The goal is a volume per atom of 15.99 Å³, within 0.09 Å³, for Mo (bcc), and the setting we vary is the isotropic strain. All runs use LDA in the unnamed plane-wave code. The settings open to us are -3, -2.5, -2, -1.5, -1, -0.5, 0, +0.5, +1, +1.5, +2, +2.5 and +3 %, and no runs are possible in between.

The search begins at -2.5 %, where the value is 13.96 Å³. Our current value is too low. Physics points the way here: a stretched lattice has more volume per atom. Following that, we moved to +0.5 % and obtained 15.29 Å³. Drawing a straight line through the last two results puts the target near +2.08 %, so we run at +2 %, the closest setting available, and get 15.98 Å³. With that, the result sits within the tolerance of the target, and the search closes after three runs.